Tuning the density of WMo (Cmmm) by biaxial strain in the (100) plane

The aim is to find the biaxial strain in the (100) plane at which the density of WMo (Cmmm) reaches 14.743 g/cm³, within 0.030 g/cm³. This is determined by calculations with PBEsol in GPAW 26.7.0. The setting can take only the values 0, +0.8, +1.6 and +2.4 %, and no others are available for calculation.

A first calculation at 0 % gives a value of 14.981 g/cm³. At this stage the result was too high. It is known that stretching a crystal usually lowers its density. Accordingly, the search moved to +0.8 %, where the calculated value was 14.833 g/cm³. A straight line through the last two runs reaches the target at about +1.29 %. The nearest available setting, +1.6 %, gives 14.686 g/cm³. The search ended without a matching setting. The results for +0.8 % and +1.6 %, adjacent among the available settings, bracket the target of 14.743 g/cm³, yet both lie outside the tolerance. The nearest result, 14.686 g/cm³, belongs to +1.6 %, and a straight line between the two results reaches the target at approximately +1.29 %.